## Finding the biaxial strain in the (0001) plane that gives SnPbI4 (R-3m) a chosen mean nearest-neighbour distance

Question: at which biaxial strain in the (0001) plane does the mean nearest-neighbour distance of SnPbI4 (R-3m) reach 3.2266 Å, within 0.0005 Å? Calculations with rev-vdW-DF2 in VASP answer it. Only the settings 0, +0.5, +1 and +1.5 % are available for runs.

First run: +0.5 %, giving 3.2298 Å.

So far the value is too high, and stretching a crystal usually moves its atoms apart. Hence the next run uses 0 %. Result: 3.2263 Å.

This lies within the tolerance of the target, so no further run is needed. Total: two runs.